Which pressure gives Ga2CuAuO4 (P-6m2) the required minimum direct gap

r2SCAN calculations in VASP locate the pressure that gives Ga2CuAuO4 (P-6m2) a minimum direct gap of 2.06 eV, within 0.01 eV. We can run calculations only at 0, 3, 6 and 9 GPa.

Starting at 0 GPa, the result is 1.79 eV. The search opens at the extreme end of the range, and the result there is too low. That leaves settings on one side only. We run 3 GPa next and obtain 1.89 eV. The linear estimate from the last two runs puts the target near 8.1 GPa. We run the closest setting, 9 GPa, and get 2.06 eV. That result meets the tolerance, and the search ends after three runs.